Which of the 13 crystals of four elements has a volume per atom of 20.0 Å³, give or take 0.8 Å³? I checked one candidate at a time with r2SCAN calculations in the unnamed plane-wave code.

For guidance I had the mean atomic mass of all candidates already, as in this table.

| candidate | mean atomic mass (u) |
|---|---|
| Ta2NbVC4 (P4/mmm) | 69.22 |
| SiGe2SnO8 (Imm2) | 35.00 |
| ZrHfTi2O8 (Cm) | 41.12 |
| NiCuPdSn (Pmmm) | 86.84 |
| NiPd2Ir5Si8 (Cm) | 91.08 |
| Tl2Cd2CuO6 (I4/mmm) | 72.10 |
| KZr2BiO6 (Fm-3m) | 52.65 |
| Y2TaP3O (Immm) | 66.81 |
| TiWPC (R3m) | 68.67 |
| AlGaBiP (P3m1) | 84.16 |
| Ta2Mo8Si3Ge3 (C2) | 89.48 |
| Mg5Hg2Te6Se (Imm2) | 97.66 |
| CdHgAsBr (R3m) | 116.96 |

To choose, I relied on what earlier results show for crystals of four elements: where the mean atomic mass is higher, the volume per atom is mostly larger too. AlGaBiP came first and gave 25.7 Å³. Too high, so I picked Y2TaP3O, whose mean atomic mass of 66.81 u is lower. Its result was 19.8 Å³. That matches the target of 20.0 Å³, so the search among the crystals ended here after two runs.